From 16 crystals that contain molybdenum, a crystal is to be identified whose Debye temperature is 480 K, within 10 K. The Debye temperature is obtained one candidate at a time from PET-OMat-S calculations in UPET 0.3.1.

The table below lists the mean atomic mass of each candidate, which is already known.

```
candidate	structure	mean atomic mass (u)
Co4WMo	P-6m2	85.92
TaCrMo2P4	Pmm2	68.59
Zr3Hf2MoN6	Cm	67.55
Hf3MoN4	Imm2	85.93
TiTaMo	P3m1	108.26
W3MoN4	Pmn2_1	87.94
WMoN2	Pmm2	76.95
Li2CuWMoO8	P1	37.32
Hf6Ga2Mo	P-62m	145.15
Zr2TiMoN4	P3m1	47.79
TaMo3N4	P-3m1	65.60
MoGeO5	Pmn2_1	35.51
HfTiMoN3	P3m1	60.72
WMoSi2Ge2	Cmmm	80.20
TaW2Mo	F-43m	161.15
Ti2TaRu4Mo	P4/mmm	97.11
```

Among crystals that contain molybdenum, the Debye temperature has in earlier results mostly fallen as the mean atomic mass rises, and the search is guided accordingly.

For Zr2TiMoN4, the first candidate, the calculation gives 638 K. As the value exceeds the target, the next candidate should have a higher mean atomic mass. This is W3MoN4, at 87.94 u, which gives 474 K. This lies within the tolerance, and the crystal is accordingly the one sought.